### H11C16N3 (P-1): finding the pressure that gives the wanted band gap

Here we look for a pressure that brings the band gap of H11C16N3 (P-1) to 2.193 eV. The tolerance is 0.010 eV. The runs use SCC-DFTB+LJ in DFTB+ 25.1. We did not relax the structures with the same method. That step was done with HSE06+D3. Pick from 0, 1, 2, 3 and 4 GPa. Those are the only settings we can run.

Our first setting is 3 GPa. It gives 2.240 eV. That is too high. One run does not tell us which way to go, so we try a second setting, 2 GPa. It gives 2.275 eV. From the last two runs, a linear estimate puts the target at about 4.3 GPa. We take 4 GPa, the closest available. It gives 2.188 eV. The search ends here, after three runs, since this result meets the target within the tolerance.